One at a time, 15 crystals that contain hafnium are calculated with PBE in SIESTA 5.4.2 until one reaches a Debye temperature of 343.75 K, within 10.00 K.

For each candidate, the volume per atom from earlier calculations is as follows:

| candidate | volume per atom (Å³) |
|---|---|
| HfNbC2 (P4/mmm) | 11.9 |
| SrHfO3 (cubic perovskite) | 14.2 |
| HfSiS (P4/nmm) | 16.8 |
| HfIr3 (Cu3Au type) | 15.6 |
| HfC (rock salt) | 12.6 |
| LuZrHf2 (Pmm2) | 23.8 |
| HfN (NiAs type) | 11.8 |
| ZrHfN2 (P4/mmm) | 12.0 |
| HfRu (CsCl type) | 17.2 |
| HfZnO3 (R3c) | 11.9 |
| HfAg3 (Cu3Au type) | 19.1 |
| HfO2 (fluorite) | 11.0 |
| HfPt (CsCl type) | 18.5 |
| ZrHfCd2O6 (R3) | 13.7 |
| Hf3N4 (Fd-3m) | 13.4 |

In earlier results for crystals that contain hafnium, those with a larger volume per atom mostly have a lower Debye temperature. The choice of candidate follows this trend. For HfC, the first candidate, the Debye temperature comes out as 539.43 K. Too high, so the search moves to a larger volume per atom and takes HfPt (18.5 Å³), which yields 180.27 K. By a linear estimate from the last two results, the target lies near a volume per atom of 15.8 Å³. The closest candidate left is HfIr3 (15.6 Å³), which yields 368.04 K. A linear estimate gives a volume per atom of about 16.0 Å³ for the target. Among those left, HfSiS with 16.8 Å³ is closest, and its value is 442.01 K. Against the rule of thumb, HfSiS lands further from the target. The volume per atom alone does not decide the outcome, and the search continues. A larger volume per atom should lower the result, so HfRu (17.2 Å³) follows and gives 343.60 K. This crystal is the one sought, and the search ends.